### Selecting one of the crystals of space group Pm that contain arsenic by its formation energy

This experiment searches 16 crystals of space group Pm that contain arsenic for a formation energy of 0.0727 eV/atom, allowing 0.0100 eV/atom either way. Each candidate is calculated separately with PBEsol, using VASP.

As a guide, the mean atomic mass of each candidate, already known, is listed in the following table.

\begin{tabular}{lr}
\hline
candidate & mean atomic mass (u) \\
\hline
Al2GaAsN4 & 31.83 \\
AlGa3SbAs3 & 72.83 \\
Ga5InSb2AsP3 & 72.90 \\
Ga3In3Sb3As2P & 91.64 \\
GaB2AsN4 & 27.79 \\
AlIn5As5P & 83.89 \\
Al2GaInSb2As2 & 78.98 \\
Hg2BiSbAs2 & 146.96 \\
Al4Ga4As5N3 & 50.22 \\
Al10Sb3As2P5 & 46.99 \\
AlGaIn2Sb2As2 & 89.96 \\
MnCrNi2As2 & 62.36 \\
Al4In2As5P & 61.93 \\
In6As5P & 91.21 \\
AlIn7Sb3As2P3 & 89.92 \\
Al2In2Sb3As & 90.48 \\
\hline
\end{tabular}

For crystals of space group Pm that contain arsenic, earlier results suggest that the mean atomic mass and the formation energy mostly rise together. Candidates with a higher mean atomic mass are therefore expected to have a higher formation energy.

Starting with Al4Ga4As5N3, the calculated formation energy is −0.3330 eV/atom.

The result lies below the target, which points to a higher mean atomic mass. The next candidate is Hg2BiSbAs2, with 146.96 u, and it gives 0.0774 eV/atom.

The result matches the target of 0.0727 eV/atom within the tolerance, and this crystal is the one sought. The search ends after two runs.